### Pressure required for a given volume per atom of TaNbS5 (I4mm)

For TaNbS5 (I4mm), the pressure is varied until the volume per atom equals 31.5 Å³ within 0.1 Å³. Each run uses PET-OMAD-S in UPET. The settings at which a run can be performed are 0, 1, 2 and 3 GPa, and no intermediate values are available.

Starting point: 0 GPa, with a result of 33.5 Å³.

2 GPa is chosen next because the value so far is too high and pressure lowers the volume per atom. It gives 32.2 Å³.

By a linear estimate through the last two points, the target lies at about 3.1 GPa. The next run uses 3 GPa and yields 31.4 Å³.

This meets the target of 31.5 Å³ within the tolerance, and the search is complete after three runs.

All runs are collected in the following table in chronological order.

```
pressure (GPa)  volume per atom (Å³)
0                               33.5
2                               32.2
3                               31.4
```